The task is to find which of 9 crystals that contain mercury has a bulk modulus of 47.35 GPa, within 0.60 GPa. The bulk modulus is calculated one candidate at a time with PET-MAD-S 1.6+D3(BJ) in UPET.

Here is the mean nearest-neighbour distance of each candidate, taken from earlier calculations:

| candidate | structure | mean nearest-neighbour distance (Å) |
|---|---|---|
| CdHg4S5 | R3m | 2.5484 |
| Hg6Te4SeS | C222 | 2.7129 |
| Hg2TeS | P3m1 | 2.6213 |
| Zn2Hg2SeS3 | R3m | 2.4257 |
| CdHg4Te5 | R3m | 2.8248 |
| Cd2HgTe2Se | Imm2 | 2.7447 |
| Zn5Hg2Te6Se | Imm2 | 2.6080 |
| Hg2SeS | P-4m2 | 2.5913 |
| Hg3SeS2 | P3m1 | 2.5809 |

A helpful pattern from earlier work on crystals that contain mercury is that those with a larger mean nearest-neighbour distance mostly have a lower bulk modulus. We can use that to decide which candidate to try. The first candidate is CdHg4S5, and its bulk modulus comes out at 57.96 GPa. Too high, so the next choice is a crystal whose mean nearest-neighbour distance is larger. That is Hg6Te4SeS, at 2.7129 Å, and it comes out at 44.23 GPa. Too low, so the next choice is a crystal whose mean nearest-neighbour distance is smaller. That is Hg2TeS, at 2.6213 Å, and it comes out at 46.83 GPa. That is close enough to 47.35 GPa, so the search stops with this crystal.